## Matching a target defect formation energy within point defects in crystals that contain yttrium

From 13 point defects in crystals that contain yttrium, find one with a defect formation energy of 3.166 eV, to within 0.300 eV. Candidates are calculated singly with PBE in the unnamed plane-wave code. From earlier calculations, the candidates have the outward shifts of the neighbours shown in the table.

| candidate | crystal structure | defect | mean outward shift of neighbours (Å) |
|---|---|---|---|
| Ba2YInTe5 | Cmc2_1 | Ba vacancy (site 2 of 2), cell of 35 atoms | 0.051 |
| YGa2N3 | P3m1 | Y vacancy, cell of 23 atoms | −0.030 |
| Y2O3 | Ia-3 | Y vacancy (site 1 of 2), cell of 39 atoms | 0.246 |
| La2Lu2Y2O9 | P3m1 | Lu-on-Y antisite (site 1 of 2), cell of 45 atoms | −0.050 |
| YAlO3 | R32 | O vacancy (next to 2 Al and 2 Y), cell of 39 atoms | −0.060 |
| YGa5Co | P4/mmm | Co vacancy, cell of 27 atoms | −0.049 |
| Y2Ga8Co | P4/mmm | Ga vacancy (site 2 of 3), cell of 32 atoms | −0.031 |
| YSc4N5 | C2/m | Y vacancy, cell of 49 atoms | 0.122 |
| YSc2InN4 | R3m | N vacancy (next to 3 In and 3 Y), cell of 31 atoms | 0.032 |
| LuYAl2O6 | Imm2 | Al vacancy, cell of 39 atoms | 0.120 |
| Y2Sc3InN6 | Pm | N vacancy (site 6 of 6), cell of 35 atoms | 0.018 |
| Y2ScAlN4 | R3m | N vacancy (site 1 of 8), cell of 47 atoms | 0.067 |
| YGaIn2O6 | R3 | In vacancy (site 1 of 2), cell of 39 atoms | 0.227 |

Among point defects in crystals that contain yttrium, a larger outward shift of the neighbours has mostly gone with a higher defect formation energy in earlier results, so the search uses this as a guide. For the Co vacancy in YGa5Co, the first candidate, the calculation gives 1.661 eV. Below the target: a larger outward shift of the neighbours is needed, and the N vacancy in Y2Sc3InN6, at 0.018 Å, gives 2.877 eV. Since this result meets the target within the tolerance, this crystal is the answer.